The question addressed here is which of 11 crystals that contain tantalum reaches a mean nearest-neighbour distance of 2.02 Å, allowing a deviation of 0.02 Å. Candidates were calculated singly with PBE in VASP.

The mean atomic mass is available for all candidates and is tabulated here.

| candidate | mean atomic mass (u) |
|---|---|
| TiTaV2O8 (Pm) | 38 |
| Ta2SiC (R-3m) | 100 |
| Ta4NbC5 (R-3m) | 88 |
| TaNbSe5 (Imma) | 96 |
| Hf3TaFe8 (P3m1) | 97 |
| TaWN2 (P3m1) | 98 |
| Ta3RuO8 (Cmmm) | 64 |
| LiTaAlBiO6 (P4mm) | 52 |
| TaCo (CsCl type) | 120 |
| Ta4SiC3 (Pm-3m) | 98 |
| TiTaW2N4 (P3m1) | 82 |

For crystals that contain tantalum, earlier results indicate that the mean nearest-neighbour distance is mostly larger where the mean atomic mass is higher. The choice of candidates follows this tendency. The value obtained for TiTaV2O8, the starting candidate, is 1.93 Å. The value lies below the target. LiTaAlBiO6, whose mean atomic mass is higher at 52 u, is therefore calculated next and gives 2.01 Å. This is the crystal that was looked for, and the search concludes after two runs.